### Finding a crystal with a set density among crystals that contain silver

The search covers 8 crystals that contain silver. Target: a density of 8.64 g/cm³, within 0.30 g/cm³. Each candidate is calculated in turn, with PET-OMat-S in UPET.

The mean atomic mass of all candidates is already at hand:

```
candidate,structure,mean atomic mass (u)
NiAgAu2Sn2,Cmcm,133
LiAgCl2,P3m1,46
Al3NiAgIr,P4mm,73
In2Cu2AgAu,P-6m2,110
GaCuAg,P3m1,80
AgPS3,C2/m,47
AgSn2,fluorite,115
In6Ni2CuAg3Au3,R3,119
```

The choice is guided by earlier results for crystals that contain silver. There, a higher mean atomic mass usually means a higher density.

1. First up: In6Ni2CuAg3Au3, with a calculated density of 9.99 g/cm³.
2. The value lies above the target. A candidate with a lower mean atomic mass is needed. In2Cu2AgAu, at 110 u, gives 10.18 g/cm³.
3. Against expectation, In2Cu2AgAu moved the result away from the target. The mean atomic mass does not explain everything. To bring the value down, we try GaCuAg, with a mean atomic mass of 80 u, which is lower. It returns 8.58 g/cm³.

This is the crystal that was looked for. The search took three runs.